We want to find, among 9 crystals of space group Pmm2, a crystal whose effective hole mass is 0.360 mₑ, allowing 0.020 mₑ. The effective hole mass is calculated for one candidate after another with GLLB-SC in GPAW. For the structures themselves we relied on a previous relaxation with PBE. Earlier calculations give the minimum direct gap of each candidate, as listed below.

```
candidate    minimum direct gap (eV)
Zn3CdSe4                       1.756
CdPbTeSe                       2.000
CdSnTeSe                       1.367
SrPbPI                         1.857
Ge2SeS                         0.328
Si11Ge                         1.154
BaTiH2Se2                      1.174
Mg2Cd2TeSe3                    2.108
ZnCdSeS                        1.859
```

We are guided by earlier results for crystals of space group Pmm2, in which those with a larger minimum direct gap mostly show a larger effective hole mass.

The first candidate is CdPbTeSe, and its effective hole mass comes out as 0.605 mₑ.

Since the value is too high, we pick a candidate with a smaller minimum direct gap. That is BaTiH2Se2, at 1.174 eV, which yields 0.421 mₑ.

We are above the target, so we move to a smaller minimum direct gap and take Si11Ge (1.154 eV). The result is 0.226 mₑ.

The search closes here without finding the crystal. From what we have computed, and from the rule that steered us, its minimum direct gap ought to lie between 1.154 eV and 1.174 eV. There is, however, no remaining candidate in that range. Of everything tried, BaTiH2Se2 came closest, with 0.421 mₑ.